Among 8 crystals that contain titanium, the task is to identify a crystal whose effective hole mass equals 1.146 mₑ within 0.050 mₑ. Each candidate in turn is calculated with optB88-vdW in VASP. The geometries were taken from an earlier relaxation with PBE.

The following table collects the minimum direct gap of every candidate, taken from earlier calculations.

```
candidate	minimum direct gap (eV)
Li2TiWO6 (R3)	2.994
TiSnPb2O6 (Pmm2)	1.903
Ca2TiSnO6 (P4/mmm)	2.398
Ba3Ti2SnO9 (P4/mmm)	1.962
ZrTi3O8 (P-4m2)	2.204
Ba2TiSnO6 (P4/mmm)	1.980
Ti2Ge3SnO9 (P4/mmm)	2.173
Ti2Pt2SiGe (R3m)	1.176
```

Among crystals that contain titanium, earlier results show that those with a larger minimum direct gap mostly also have a larger effective hole mass. This trend guided the choice of candidates. Starting with Ti2Pt2SiGe, the calculated effective hole mass is 0.707 mₑ. As this is below the target, the next candidate is TiSnPb2O6, whose minimum direct gap of 1.903 eV is larger. Its calculation yields 0.638 mₑ. With TiSnPb2O6, the result moved in the direction opposite to the one suggested by the minimum direct gap. The rule of thumb is thus only approximate, and the search proceeds. Since the result lies below the target, the next candidate should have a larger minimum direct gap. This is Ca2TiSnO6, with 2.398 eV, and its calculation gives 1.191 mₑ. With this result the search is complete: this crystal is the one that was looked for, and it took three runs to find it.